We search for the strain along [010] under uniaxial stress that brings the transverse strain of Zn4SiGe3N8 (P1) to 0.570 %. The tolerance is 0.060 %. All runs use PBE in the unnamed code. We can run at -2.4, -1.2, +1.2 and +2.4 %. No other settings are possible.

The first run, at +1.2 %, gives -0.284 %. The value so far is too low. We know that a crystal that is stretched in one direction usually shrinks across it. This points to -2.4 % as the next setting. It gives 0.582 %.

The result lies within the tolerance. No further runs are needed. Between the runs, the interpolated setting for exactly 0.570 % is about -2.35 %.